Which of 11 crystals that contain molybdenum has a formation energy of −2.16 eV/atom, within 0.08 eV/atom? Candidates are calculated one at a time with r2SCAN+rVV10 in the unnamed plane-wave code.

The mean atomic mass is available for all candidates beforehand:

| candidate | structure | mean atomic mass (u) |
|---|---|---|
| MoSnTe4 | P-6m2 | 120.84 |
| WMo3O12 | P4 | 41.48 |
| IrMo | R-3m | 144.09 |
| ZrMoSe4 | P-6m2 | 83.84 |
| MoTe2 | R3m | 117.05 |
| MoSe3 | Cmcm | 83.22 |
| NbMoSeS3 | Pm | 60.67 |
| Co3Mo3Si2Ge2 | Pm | 66.61 |
| Ru6MoSi6 | P6/mmm | 66.99 |
| WMo3Te5S3 | Cm | 100.49 |
| WMoO6 | Pmn2_1 | 46.97 |

Earlier results for crystals that contain molybdenum indicate that those with a higher mean atomic mass mostly have a higher formation energy, and the search uses this.

The search starts with NbMoSeS3, whose formation energy comes out as −1.10 eV/atom. This is too high, so the next candidate has a lower mean atomic mass: WMo3O12, with 41.48 u. It gives −2.13 eV/atom. WMo3O12 gives −2.13 eV/atom, which meets the target of −2.16 eV/atom. The search took two runs.